The target is a lattice parameter a of 3.1621 Å for YSc4GaN6 (P4mm), with a tolerance of 0.0030 Å. The setting varied is the pressure. Each run uses PET-MAD-S 1.6 in UPET. Calculations are available only at 0, 3, 6 and 9 GPa.

The search starts at 0 GPa. The result is 3.1979 Å. A result that is too high calls for a change of setting. The change is chosen because pressure usually shortens the lattice parameters. 3 GPa is taken next. It yields 3.1829 Å.

By a straight line through the last two results, the target lies at about 7.2 GPa. Of the available settings, 6 GPa is nearest. It yields 3.1690 Å. The change was in the right direction but too small. So the search moves on to 9 GPa. The value there is 3.1560 Å. The search ends without a match. The results for the adjacent settings 6 GPa and 9 GPa bracket the target of 3.1621 Å. Both miss the tolerance. The nearer result is 3.1560 Å, from 9 GPa. A straight line between them crosses the target at about 7.6 GPa.